Search among 14 crystals that contain tellurium for a minimum direct gap of 0.61 eV, within 0.08 eV. Method: PBE in CP2K 2026.2, one candidate per run. All crystal structures come from a prior relaxation with PBEsol.

The mean atomic mass of each candidate is already known:

```
candidate,structure,mean atomic mass (u)
ScGe2Sb3Te4Se4,Cm,99
MgHg2Te3,I-4m2,135
GaTlTeSe,Fmmm,120
MgTeH2O5,C2/c,26
NaY3TeSeS3,P-6,66
K4TeO5,P-1,36
SrZnTeO,Cmcm,74
ScAlTeC,R3m,53
Zn6Te5Se,P3m1,92
Ga2TeS2,I4_1md,66
Zr3TeSe3S2,R3,78
NaScTe2,I4/mcm,81
CdPb3Te4,C2/m,156
Zn2InAgTe4,I-42m,108
```

For crystals that contain tellurium, earlier results indicate that minimum direct gaps mostly fall as mean atomic masses rise. Candidates are chosen accordingly.

The first candidate is NaScTe2, with a minimum direct gap of 0.82 eV.

A candidate with a higher mean atomic mass should bring the value down. The next one is Zn6Te5Se, whose mean atomic mass is 92 u, and it gives 0.73 eV.

Linear estimate: target at mean atomic mass ≈ 107 u. The closest remaining candidate, Zn2InAgTe4 at 108 u, gives 0.63 eV.

This crystal satisfies the search for 0.61 eV. Total: three runs.